The strain along [001] under uniaxial stress needed for a target density in CaSe2 (I4/mmm)

The question for this entry: at which strain along [001] under uniaxial stress does the density of CaSe2 (I4/mmm) reach 4.11 g/cm³, within 0.01 g/cm³? We answer it with r2SCAN+rVV10 calculations in the unnamed code. The setup allows runs at 0, +1, +2 and +3 % and at nothing in between.

Starting point: 0 %, which gives 4.15 g/cm³. Our last value was too high, and since stretching a crystal usually lowers its density, we know where to look next. The run at +1 % gives 4.11 g/cm³. That meets the target of 4.11 g/cm³ within the tolerance, so no further runs are needed.